We look for the pressure that brings the volume per atom of Al6Cu2Ru (I4/mmm) to 15.154 Å³ (tolerance 0.030 Å³), using LDA in VASP 6.6.1. Runs are possible only at 0, 1.5, 3 and 4.5 GPa.

The first run, at 0 GPa, gives 15.710 Å³.

With the value too high, the search turns to 1.5 GPa, because pressure lowers the volume per atom. The run gives 15.511 Å³.

The linear estimate from the last two runs is about 4.2 GPa. We run at 4.5 GPa, the closest available setting, and get 15.148 Å³.

That is within the tolerance. The search ends after three runs.